# Band gap of Mg2Zn2TeSe3 (Fmm2) as a function of biaxial strain in the (001) plane: locating a target value

This section determines, by HSE06@PBE calculations in GPAW, the biaxial strain in the (001) plane that brings the band gap of Mg2Zn2TeSe3 (Fmm2) to 2.301 eV with a tolerance of 0.004 eV. Prior to these calculations, all structures had been relaxed using PBE. It should be borne in mind that the workflow permits runs at -1.5, -0.75, 0, +0.75 and +1.5 % alone.

The first run, at 0 %, gives 2.381 eV. The value is too high. With only one point there is no indication of direction, so a second run follows at −0.75 %, giving 2.389 eV. The last step went the wrong way, so the next run is at +0.75 %, on the other side. It gives 2.365 eV. Continuing in the same direction, since the last step did not go far enough, a run at +1.5 % gives 2.304 eV. This is within tolerance of the target, so the search ends here.